# Which strain along [001] under uniaxial stress gives Al5AsP4 (I-4) the wanted volume per atom

For Al5AsP4 (I-4), the strain along [001] under uniaxial stress is varied until the volume per atom comes within 0.02 Å³ of 20.77 Å³. All runs use r2SCAN in VASP. Runs are available only at -2.4, -1.2, 0, +1.2 and +2.4 %.

The search starts at 0 %. The result there is 20.93 Å³. The value so far is too high. It is known that stretching a crystal usually gives it more volume. The next setting is therefore -1.2 %. It gives 20.84 Å³. A linear estimate from the last two runs puts the target near -2.1 %. The run is made at -2.4 %, the closest available setting. The result is 20.76 Å³. The search ends here, after three runs. The result is within the tolerance.